The task was to find, among 9 films that contain sulfur, one whose ionisation energy was 5.12 eV within 0.10 eV. Candidates were calculated one at a time with HSE06 in Quantum ESPRESSO 7.5. All structures had first been relaxed with r2SCAN.

The table below lists the band gap of each candidate from earlier calculations.

```
candidate,crystal structure,film,band gap (eV)
Ba2S3(110),I4_1md,8.3 Å,3.2
SrS(001),rock salt,9.0 Å,3.6
HgS(10-10),wurtzite,14.4 Å,0.9
ZrS2(100),Pca2_1,6.4 Å,2.1
Zr2HfS6(10-10),P-3m1,8.1 Å,2.0
LaCuSO(100),P4/nmm,7.9 Å,2.8
CaSO4(001),Cmcm,14.0 Å,7.2
NaHS(010),P2_1/m,9.0 Å,4.2
MgNb2S4(001),Pnnm,6.7 Å,0.6
```

For films that contain sulfur, a larger band gap had mostly come with a higher ionisation energy in earlier results, so the search followed that trend.

For the first candidate, NaHS(010), the ionisation energy came out as 6.14 eV.

Since the result was too high, we chose LaCuSO(100), with a smaller band gap of 2.8 eV. It gave 4.59 eV.

The linear estimate pointed to a band gap of about 3.3 eV. Among the remaining candidates, Ba2S3(110) was nearest with 3.2 eV, and it gave 5.02 eV.

That matched the target of 5.12 eV, so the search stopped after three runs.